The question here is which biaxial strain in the (001) plane gives SnSiO4 (Cmmm) a density of 5.862 g/cm³, within 0.009 g/cm³. I calculated it with PBEsol in VASP. I have -0.75, 0, +0.75 and +1.5 % to choose from when setting up runs, and nothing in between.

At +0.75 % the result is 5.803 g/cm³. The result so far is too low. Since stretching a crystal usually lowers its density, I moved to −0.75 %, which gives 5.920 g/cm³. From a linear estimate over the last two runs, the target should be near −0.01 %. The nearest setting I can use is 0 %: 5.862 g/cm³. This lies within the tolerance, which ends the search after three runs.

For reference, I have collected all of these runs below in the order I ran them.

```
strain (%)	density (g/cm³)
0.75	5.803
-0.75	5.920
0	5.862
```